Out of 10 crystals that contain sulfur, we look for a crystal whose minimum direct gap comes to 3.233 eV, allowing 0.100 eV. Its minimum direct gap is computed candidate by candidate with mBJ in VASP. Before these calculations, the crystal structures had been relaxed with a different method, namely PBEsol.

We already have the mean atomic mass for all candidates, and it is listed below.

| candidate | mean atomic mass (u) |
|---|---|
| MgZn2Se2S (I-4m2) | 57.51 |
| CsAgP2S6 (Imm2) | 49.51 |
| MgHg2Te2S (Imm2) | 118.79 |
| MgZn2SeS2 (P3m1) | 49.69 |
| MgZn3SeS3 (R3m) | 49.45 |
| CuSbS2 (R3m) | 62.36 |
| SbS2 (C2/c) | 61.96 |
| Cd3TeSeS (P3m1) | 95.98 |
| NaTaS3 (R3c) | 60.02 |
| Sr2TiSnS6 (P-3m1) | 53.42 |

Earlier results for crystals that contain sulfur show that those with a higher mean atomic mass mostly have a smaller minimum direct gap. This trend guides the choice of which candidate to try next.

Taking SbS2 first, we obtain 0.917 eV. That result is too low, so a crystal with a lower mean atomic mass comes next: MgZn3SeS3, whose mean atomic mass is 49.45 u. It gives 3.165 eV. This is within the tolerance around the target of 3.233 eV, so the crystal sought has been found.